The task: find, among 10 crystals that contain carbon, a crystal whose shear modulus is 71.69 GPa, within 5.00 GPa. Each candidate gets its own PBEsol calculation in the unnamed code.

Earlier calculations give the formation energy of each candidate:

```
candidate          formation energy (eV/atom)
Zr2VCN2 (P3m1)                         −1.359
WGeC2 (P-4m2)                           0.714
Nb4MoC2N3 (P-6m2)                      −0.905
MoSi2C3 (P3m1)                          0.107
ZrNbCN (I4_1md)                        −1.195
TiNb2C3 (P-3m1)                        −0.751
TiSiC2 (Ima2)                          −0.059
Nb2Si2C3 (I4/mmm)                       0.347
Ta8B3C (P422)                          −0.472
Ta2GaC (R3m)                           −0.590
```

Among crystals that contain carbon, a higher formation energy mostly goes with a lower shear modulus, according to earlier results. This guides our next pick.

We begin the search with Nb2Si2C3 and obtain 104.66 GPa. Since the value lies above the target, we move to a higher formation energy and take WGeC2, at 0.714 eV/atom. It yields 74.82 GPa. This crystal meets the requirement, and we end the search.